# A scan over the biaxial strain in the (11-20) plane to reach a wanted maximum zone-centre phonon frequency without LO shift for GaN (wurtzite)

This search asks which biaxial strain in the (11-20) plane gives GaN (wurtzite) a maximum zone-centre phonon frequency without LO shift of 680.4 cm⁻¹, within 3.0 cm⁻¹. The calculations are done with PBEsol in Quantum ESPRESSO 7.5. Runs can be done at -1.5, 0, +1.5 and +3 %, but not at any setting in between or beyond.

The search begins at +3 %, with a result of 633.3 cm⁻¹.
Starting at one end of the range gave a value below what we want. From here the search can only go one way, so we try +1.5 %. The result is 657.5 cm⁻¹.
From a straight line through the two latest results, the target should be reached at about +0.1 %. Running at 0 %, the nearest option, gives 680.5 cm⁻¹.
This lies within the tolerance, and we stop here after three runs.